Using PBE in VASP 6.6.1, I vary the biaxial strain in the (100) plane until the volume per atom of Al6Se7 (P2_1/m) is 21.879 Å³ to within 0.060 Å³. Runs are possible at -1, 0, +1 and +2 % and at no other setting.

First setting tried: 0 %. Result: 21.692 Å³. So far the result is too low. I know that stretching a crystal usually gives it more volume, so the next setting to try was +1 %. It gave 21.997 Å³. Neither 0 % nor +1 % gets within tolerance of the target, although 21.879 Å³ lies between their results and they are adjacent settings. I note +1 % as the closest, with 21.997 Å³. A straight line through both results crosses 21.879 Å³ at about +0.6 %.